Calculations with TPSS, performed with VASP 6.6.1, are used to establish at which share of B replaced by Al the lattice parameter a of BN (single layer) comes to 2.5066 Å within 0.0200 Å. The settings open to calculation are restricted to 0, 25, 50 and 75 %.

At 50 %, the first run yields 2.8124 Å. Because the value is too high and the direction of the required change is not yet known, a second calculation is performed at 0 %. The result is 2.5123 Å. This value lies within the tolerance of the target, so the search is concluded after two runs.